**A target shear modulus among crystals of three elements**

Using MACE-MPA-0 in MACE, we work through 16 crystals of three elements, one at a time, in search of a shear modulus of 36.09 GPa within 3.00 GPa.

The following table shows the mean nearest-neighbour distance of each candidate, taken from earlier calculations.

| candidate | structure | mean nearest-neighbour distance (Å) |
|---|---|---|
| Y2Si2O7 | P2_1/c | 1.7572 |
| CuAgPt2 | P4/mmm | 2.7570 |
| Nb3PtSi4 | Pm | 2.4820 |
| Zr3Hf2Se10 | R-3m | 2.7111 |
| Li4SiO4 | Cmcm | 1.8029 |
| In2CO | Imma | 2.3679 |
| InPbO3 | cubic perovskite | 2.2777 |
| Ti3AlC2 | P6_3/mmc | 2.2320 |
| BaAu4P2 | R-3m | 2.7290 |
| Al6WO12 | R-3 | 1.8938 |
| Ge3Te2S | I4/mmm | 2.8038 |
| Hf3TiN2 | Amm2 | 2.1732 |
| Sr4Te3S | Pm-3m | 3.2902 |
| Fe4Co3Pd | Cmmm | 2.4843 |
| MnCoSn2 | P6/mmm | 2.6374 |
| VSi4C5 | R3m | 1.9043 |

Earlier results for crystals of three elements show that those with a larger mean nearest-neighbour distance mostly have a lower shear modulus. This guides the choice of candidates.

For the first candidate, Al6WO12, the calculation yields 105.36 GPa.

This is too high, so we turn to a crystal with a larger mean nearest-neighbour distance: Ge3Te2S, with 2.8038 Å, which gives 29.94 GPa.

A linear estimate from the last two results places the target near a mean nearest-neighbour distance of 2.7296 Å. The nearest remaining candidate is BaAu4P2 (2.7290 Å), which yields 11.09 GPa.

For BaAu4P2, the result departs from the target despite the rule of thumb. The mean nearest-neighbour distance alone does not determine the outcome. To bring the result up, we take a crystal with a smaller mean nearest-neighbour distance, namely In2CO at 2.3679 Å. Its result is 46.10 GPa.

From a linear estimate through the last two results, the target lies at a mean nearest-neighbour distance of about 2.4711 Å. The closest remaining crystal, Nb3PtSi4 (2.4820 Å), gives 37.35 GPa.

The value lies within the tolerance, so this is the crystal in question and no further candidates need checking.